Among 13 crystals that contain bismuth, we seek a crystal whose elastic constant C11 equals 56.31 GPa to within 2.00 GPa. Candidates are calculated one after the other with PET-OMAD-S, using UPET 0.3.1. Values of the volume per atom are available for every candidate from prior calculations. They are given in the table.

| candidate | volume per atom (Å³) |
|---|---|
| Ga2InBiSb2 (P3m1) | 31.6 |
| CdSnBiP (R3m) | 30.6 |
| CaHg2Bi2 (P-3m1) | 29.5 |
| K2Be2BiAs (P-6m2) | 25.5 |
| Au2SnBi (P-6m2) | 23.9 |
| GaBi3Br3 (Pm-3m) | 31.2 |
| GaInBi2 (P3m1) | 34.8 |
| Sr2CaBi2 (P-3m1) | 37.4 |
| NaBiS2 (R-3m) | 23.5 |
| AlGaBiAs (R3m) | 27.2 |
| CaMg2BiP (P3m1) | 25.1 |
| V6BiN2 (P312) | 13.4 |
| Li2AgBi (Heusler) | 18.0 |

For crystals that contain bismuth, previous calculations indicate that the elastic constant C11 is mostly lower where the volume per atom is larger. The candidates are selected on this basis.

Starting with CdSnBiP, one obtains 77.29 GPa. The result exceeds the target. The next candidate is therefore GaInBi2, whose volume per atom is larger at 34.8 Å³. Its result is 55.25 GPa. This is the crystal that was looked for, and the search stops here.